Screening crystals that contain tin by Fermi velocity

Using SCAN in VASP 6.6.1, we searched among 12 crystals that contain tin for one whose Fermi velocity is 7.9 ×10⁵ m/s, allowing a deviation of 0.3 ×10⁵ m/s, and calculated the candidates one by one. The structures used here were relaxed beforehand with PBEsol. The mean atomic mass of every candidate is already known and is listed in the table below.

| candidate | structure | mean atomic mass (u) |
|---|---|---|
| SnC | WC type | 65 |
| InAgSn | Imm2 | 114 |
| ZnSnTe2 | R-3m | 110 |
| TiSnC2 | R-3m | 48 |
| AlAg2Sn | P-6m2 | 90 |
| AlAu2Sn | P-6m2 | 135 |
| PtSn | NiAs type | 157 |
| Ni2PdSn | Heusler | 86 |
| Ag2AuSn | P4/mmm | 133 |
| MnSnPN | P3m1 | 55 |
| Ni2AuSn | P4/mmm | 108 |
| Au2PdSn | Heusler | 155 |

Among crystals that contain tin, a higher mean atomic mass has generally gone together with a higher Fermi velocity in earlier results, so the search was steered accordingly. The first candidate was InAgSn, whose Fermi velocity came out as 11.7 ×10⁵ m/s. Since the value lay above the target, the next candidate was MnSnPN, which has a lower mean atomic mass of 55 u, and its calculation returned 3.7 ×10⁵ m/s. Drawing a straight line through the two most recent results points to a mean atomic mass of roughly 86 u. Among the candidates left, Ni2PdSn lies closest, at 86 u, and its calculation returned 6.0 ×10⁵ m/s. Following a straight line through the previous two results, we looked for a mean atomic mass near 112 u. The best match left was ZnSnTe2, with 110 u, and it gave 8.1 ×10⁵ m/s. This is the crystal that was sought, so the search ended here after four runs.